We look for a longitudinal speed of sound of 3.735 km/s, within 0.080 km/s, among 12 crystals that contain palladium. Each candidate gets its own SevenNet-l3i5 calculation in SevenNet 0.13.0. For guidance, here is the known mean atomic mass of each candidate:

| candidate | mean atomic mass (u) |
|---|---|
| NiPd3Si3Ge (Pm) | 66.85 |
| NiPd5Ge3 (Amm2) | 89.85 |
| PdRu (P-3m1) | 103.75 |
| Pd3Pt (Cu3Au type) | 128.59 |
| FeCo2Pd (P2/m) | 70.03 |
| Co3PdSi4 (R3) | 49.44 |
| PdPtGe2 (Pmn2_1) | 111.69 |
| Pd4Pt2Si2Ge (Amm2) | 104.96 |
| Co3Pd (Imm2) | 70.80 |
| Ni6Pd2Si3Ge (Pm) | 60.16 |
| AgAu2Pd (P-6m2) | 152.06 |
| Co3Ni2Pd5 (P3m1) | 82.63 |

Earlier results for crystals that contain palladium show that a higher mean atomic mass mostly goes with a lower longitudinal speed of sound. This guides the choice among these candidates. The first candidate is NiPd5Ge3. Its longitudinal speed of sound comes out at 4.378 km/s. Too high. Next comes PdPtGe2, whose mean atomic mass is higher at 111.69 u. Its result is 3.734 km/s. Its result meets the target of 3.735 km/s. This crystal is the answer.